A target change in volume per atom among cadmium-doped crystals

The aim is to find, among 10 cadmium-doped crystals, a crystal whose change in volume per atom is 5.2 % within 0.1 %. Each candidate is calculated in turn with MACE-MPA-0+D3(BJ) in MACE. From earlier calculations, the distance to the site's neighbours of every candidate is already known.

| candidate | crystal structure | defect | mean distance to neighbours (Å) |
|---|---|---|---|
| Li5CuCl6 | P3m1 | Cd-doped, cell of 36 atoms | 2.56 |
| InTe | P6_3/mmc | Cd-doped, cell of 32 atoms | 2.82 |
| ZnIn2SnAs4 | I-42m | Cd-doped, cell of 32 atoms | 2.64 |
| Sc3AlGa2N6 | P3m1 | Cd-doped, cell of 36 atoms | 2.31 |
| AlGa3As2P2 | Cm | Cd-doped, cell of 32 atoms | 2.55 |
| AlGaO3 | C2/m | Cd-doped, cell of 30 atoms | 2.24 |
| Al2In2Sb3As | Pmm2 | Cd-doped, cell of 32 atoms | 2.73 |
| MnAlFe2 | Immm | Cd-doped, +0.75% biaxial strain in the (100) plane, cell of 32 atoms | 2.55 |
| GaAlP2 | P3m1 | Cd-doped, cell of 36 atoms | 2.52 |
| KNa4Cl5 | R-3m | Cd-doped, cell of 30 atoms | 2.77 |

Earlier results for cadmium-doped crystals link distance to the site's neighbours and change in volume per atom: where the distance to the site's neighbours is larger, the change in volume per atom is mostly smaller. This rule guides the search.

Calculated first, Cd-doped AlGa3As2P2 gives a change in volume per atom of 1.5 %. The result is too low. Next is Cd-doped AlGaO3, whose distance to the site's neighbours is smaller at 2.24 Å, and it gives 5.2 %. Its result matches the target of 5.2 % within the tolerance, and the search stops after two runs.